Calculations with r2SCAN, run in the unnamed code, are used here to find the pressure that brings the mean nearest-neighbour distance of GePb4C3 (P-4m2) to 2.3589 Å within 0.0030 Å. Not every setting is open to calculation. Runs can be carried out at 0, 2, 4 and 6 GPa only.

The search opens at 0 GPa, with a result of 2.3783 Å. The result so far is too high, and physics points the way: pressure usually brings the atoms closer together. Moving accordingly to 4 GPa gives 2.3405 Å. The last two points, joined by a straight line, suggest about 2.1 GPa. Taking the nearest setting, 2 GPa, the result is 2.3582 Å. With that, the target of 2.3589 Å is met within the tolerance after three runs.